I wanted to find the strain along [0001] under uniaxial stress at which Sc (hcp) has a minimum optical phonon frequency of 149.6 cm⁻¹, give or take 0.7 cm⁻¹, and used PBEsol in the unnamed code to get there. Runs are only possible at -4.5, -3, -1.5 and 0 %, so I'll stick to those.

My first run was at 0 %, which gives 136.7 cm⁻¹. A run at one limit of the range gave a value that is too low. The search can only move inward from there. Next comes -1.5 %, with a result of 141.5 cm⁻¹.

Linearly, the last two runs point to about -4.0 %. I used -4.5 %, the nearest available setting, which comes out at 149.7 cm⁻¹. That falls inside the tolerance, and the search took three runs in total.

If it helps, all the runs mentioned above are collected below, oldest first.

| strain (%) | min. optical phonon at Γ (cm⁻¹) |
|---|---|
| 0 | 136.7 |
| -1.5 | 141.5 |
| -4.5 | 149.7 |